The task is to find a crystal with a minimum direct gap of 1.6 eV, within 0.1 eV. There are 13 crystals of space group C2/m that contain nitrogen to choose from. We calculate them one by one with HSE06@PBE in GPAW. The atomic positions and cells had been relaxed with r2SCAN before these runs. For each candidate we already know the mean atomic mass:

```
candidate   mean atomic mass (u)
YAlN2                      35.98
GaAlN2                     31.18
Hf2N2O                     80.20
YAl2GaN4                   33.58
Cd3SiGe2N6                 49.55
MgCd2C3N6                  30.77
YGaN2                      46.66
InAlN2                     42.45
HfMoN2O2                   55.74
TaSN                       75.67
TaSeN                      91.31
ZnH8Br2N4                  19.29
Zn3SiGe2N6                 37.79
```

Earlier results hold a useful hint for crystals of space group C2/m that contain nitrogen. Those with a higher mean atomic mass tend to have a smaller minimum direct gap. So the mean atomic mass guides the search.

Our first choice is YGaN2. The calculated minimum direct gap is 2.9 eV. This is too high. So we pick a crystal with a higher mean atomic mass: TaSN, with 75.67 u. It gives 2.6 eV. Too high. We need a higher mean atomic mass, so we take TaSeN (91.31 u). It gives 1.6 eV. The result is close enough to 1.6 eV, and the search stops here.